One candidate at a time, optB88-vdW calculations in CP2K 2026.2 are used to find which of 9 sheets that contain molybdenum reaches a work function of 4.67 eV, to within 0.10 eV.

The table below lists the mean nearest-neighbour distance for each candidate, as obtained in earlier calculations.

```
candidate,mean nearest-neighbour distance (Å)
WMoTe2Se2,2.65
NbMoSe4,2.58
ReMoS4,2.41
ReMoTe4,2.74
Nb3MoO8,2.07
NbMo3O8,2.05
NbMoTe4,2.81
NbMoS4,2.44
NbMoO4,2.05
```

The selection was guided by earlier results for sheets that contain molybdenum, according to which those with a larger mean nearest-neighbour distance mostly have a smaller work function. NbMoO4 is calculated first: 7.81 eV. Since the result is too high, WMoTe2Se2 follows, its mean nearest-neighbour distance being larger at 2.65 Å. It gives 4.58 eV. With this result the search ends, since this crystal is the one being looked for.